Goal: find the biaxial strain in the (001) plane at which ZnSe (rock salt) has a volume per atom of 18.2 Å³, within 0.1 Å³. We use LDA calculations in CP2K. Values are available at 0, +1, +2 and +3 %. Other settings have no entries.

Run 1 is at 0 %. The result is 17.9 Å³. So far the result is too low. We know that stretching a crystal usually gives it more volume. This points to +2 %, which gives 18.4 Å³.

Drawing a straight line through the last two results puts the target near +1.2 %. The closest setting we can use is +1 %. The result is 18.1 Å³. This matches the target of 18.2 Å³ within the tolerance. The search stops after three runs.